Finding the right shear strain between [110] and [001] for a chosen band gap in InP (zinc blende)

At which shear strain between [110] and [001] does the band gap of InP (zinc blende) reach 0.93 eV, to within 0.01 eV? Calculations with HLE17 in VASP can answer that. Structural relaxation was done beforehand, with r2SCAN. The calculations can only be run at a fixed set of settings: 0, +1.2, +2.4 and +3.6 %.

The first run, at +1.2 %, gives 0.90 eV. That is too low, and one run does not show which way to go, so a second run is made at +3.6 %. It gives 0.82 eV. Going by a straight line through the last two runs, the target should be near +0.3 %. The nearest setting, 0 %, produces 0.93 eV. Close enough: the search is complete.